This search looks among 12 crystals of two elements for a density of 5.4 g/cm³, within 0.3 g/cm³, calculating one candidate at a time with PBE in Quantum ESPRESSO.

For every candidate, the mean atomic mass is known in advance:

```
candidate,structure,mean atomic mass (u)
AlCd3,P-6m2,91
PbF2,Pnma,82
Ni2Au,C2/m,105
GaPb4,I4/mmm,180
Fe4C,Pm-3m,47
AgAu,P4/mmm,152
BeTe,zinc blende,68
ZnO,P4_2/mmc,41
AgPd,P4/mmm,107
Ti4O5,I4/m,30
Hf2Ag,Cmmm,155
Ge4Sn,R3m,82
```

The choice is guided by earlier results for crystals of two elements: those with a higher mean atomic mass mostly have a higher density.

Fe4C is the first candidate. Its density is 7.4 g/cm³. Ti4O5 follows, as its mean atomic mass of 30 u is lower and the last result was too high. The result is 4.9 g/cm³. The last two results, joined by a straight line, suggest a mean atomic mass near 33 u. Next is ZnO (41 u), the closest remaining, with 5.5 g/cm³. This is within the tolerance of the target, so this crystal is the one sought.